MgIn4HgS8 (F-43m): the biaxial strain in the (110) plane that gives a chosen band gap

This search looks for the biaxial strain in the (110) plane that gives MgIn4HgS8 (F-43m) a band gap of 0.612 eV, within 0.040 eV. All runs use PBEsol in the unnamed code. The choice is limited to 0, +1.5, +3 and +4.5 %. Runs at other settings are not possible.

Run 1, at 0 %: 0.870 eV. Run one was at an extreme setting. The value was above the target. Only one direction is left to search. +1.5 % was tried next. Result: 0.696 eV. The change was in the right direction. A further step to +3 % gives 0.507 eV. The target 0.612 eV lies between the results for +1.5 % and +3 %. These two are neighbours among the available settings. Both results are outside the tolerance. The closest is +1.5 %, at 0.696 eV. Linear interpolation puts the target at about +2.2 %.